Among 11 crystals that contain hafnium, one with a mean nearest-neighbour distance of 2.131 Å, within 0.020 Å, is sought. The mean nearest-neighbour distance is obtained with PBE in GPAW, one candidate per run. The following table gives the known mean atomic mass of each candidate.

\begin{tabular}{lr}
\hline
candidate & mean atomic mass (u) \\
\hline
HfTiWN3 (P3m1) & 75.37 \\
Ba2Hf3PbO9 (P4/mmm) & 77.42 \\
Hf2TiC2N (I4mm) & 73.81 \\
SrHf3O6 (R3m) & 71.91 \\
KHf2BiO6 (P4/mmm) & 70.11 \\
ZrHf4GeO12 (I222) & 59.43 \\
CaSc2HfO6 (P4/mmm) & 40.45 \\
BaSrZrHfO6 (I-4) & 59.07 \\
HfTi2MoSi4 (Pmm2) & 60.31 \\
Hf8AlGa3 (P422) & 138.67 \\
Hf6TaC7 (C2/m) & 95.43 \\
\hline
\end{tabular}

In earlier results for crystals that contain hafnium, the mean atomic mass and the mean nearest-neighbour distance mostly rise together: a higher mean atomic mass comes with a larger mean nearest-neighbour distance. This is used to select candidates.

Starting with BaSrZrHfO6, the result is 2.231 Å. The value exceeds the target, so the search moves to a lower mean atomic mass. CaSc2HfO6, at 40.45 u, gives 2.134 Å. The result matches the target of 2.131 Å within the tolerance, so this crystal is the one sought.